Locating a crystal with a specified maximum zone-centre phonon frequency without LO shift among crystals of three elements

The aim is to find, among 11 crystals of three elements, one with a maximum zone-centre phonon frequency without LO shift of 208.17 cm⁻¹ within 40.00 cm⁻¹. Candidates are calculated one by one using PBE in CP2K 2026.2.

Earlier calculations give the following values of mean nearest-neighbour distance for the candidates.

```
candidate,structure,mean nearest-neighbour distance (Å)
CrAgTe2,R3m,2.768
CoMoSi,half-Heusler,2.402
Y2ZnSe4,spinel,2.632
AlBN2,P-6m2,1.668
LaAlP2,P3m1,2.505
Lu2Zr2O7,Fd-3m,2.135
LaYO3,P3m1,2.337
CdPb5Te6,C2/m,3.204
Pb2TeSe,P-4m2,3.043
HfTiN2,P4/mmm,2.200
BPO4,I-4,1.490
```

The search draws on a trend seen in earlier results for crystals of three elements, where a larger mean nearest-neighbour distance mostly comes with a lower maximum zone-centre phonon frequency without LO shift.

1. First, HfTiN2 is calculated, giving 539.65 cm⁻¹.
2. Too high. The next choice is CrAgTe2, whose mean nearest-neighbour distance of 2.768 Å is larger, and it yields 217.19 cm⁻¹.

The value is close enough to 208.17 cm⁻¹, so this is the crystal required.